The lattice parameter a of HfSe2 (P4_2/nmc) is to be brought to 4.589 Å, within 0.002 Å, by adjusting the pressure. All runs use PBE in VASP. The admissible settings are limited to 0, 0.5, 1, 1.5 and 2 GPa.

Starting at 1 GPa, the value obtained is 4.592 Å. At this stage the result is too high. It is known that pressure usually shortens the lattice parameters. The search therefore moves to 2 GPa, where the value is 4.577 Å. Between 1 GPa and 2 GPa the target must be crossed, and 1.5 GPa is therefore taken next. It returns 4.584 Å. No available setting meets the tolerance. The target of 4.589 Å lies between the results for 1 GPa and 1.5 GPa, which are neighbouring settings, yet neither result is close enough. The nearest is 1 GPa, with 4.592 Å. Linear interpolation between the two results reaches the target at about 1.19 GPa.